There are 12 crystals of space group P4/mmm that contain oxygen to choose from. The aim is a mean nearest-neighbour distance of 2.1470 Å, within 0.0050 Å. Candidates are calculated one after the other with PBEsol in GPAW.

For every candidate, the mean atomic mass is known beforehand. The following table gives it.

| candidate | mean atomic mass (u) |
|---|---|
| Ba2CoHgO4 | 74.8 |
| Ba2TaVO6 | 60.3 |
| SrAsNO2 | 41.7 |
| ZrTi2PbO6 | 49.0 |
| TiRuPb2O6 | 65.9 |
| TiPbTeO2 | 82.9 |
| Sr2ZrOsO6 | 55.3 |
| Sr3ZrTi2O9 | 39.6 |
| Ca2TaSnO6 | 47.6 |
| CdPdO2 | 62.7 |
| Sr2VFeO6 | 37.8 |
| CaZrCo2O6 | 34.5 |

For crystals of space group P4/mmm that contain oxygen, earlier results link mean atomic mass and mean nearest-neighbour distance. When the mean atomic mass is higher, the mean nearest-neighbour distance is mostly larger as well. This guides the search.

The search begins with ZrTi2PbO6, which gives 2.0737 Å. The result is too low. The search moves to a higher mean atomic mass. The next candidate is CdPdO2, at 62.7 u. It yields 2.1395 Å. A straight line through the last two results puts the target at a mean atomic mass of about 64.3 u. Among the remaining candidates, TiRuPb2O6 comes nearest, at 65.9 u. It gives 2.1089 Å. The value for TiRuPb2O6 went away from the target. This contradicts the rule of thumb. The mean atomic mass is only part of the picture. The search goes on from here. Since the result is too low, the next candidate has a higher mean atomic mass. It is Ba2CoHgO4, whose mean atomic mass is 74.8 u. The calculation gives 2.1444 Å. This crystal meets the target within the tolerance. No further candidates are needed.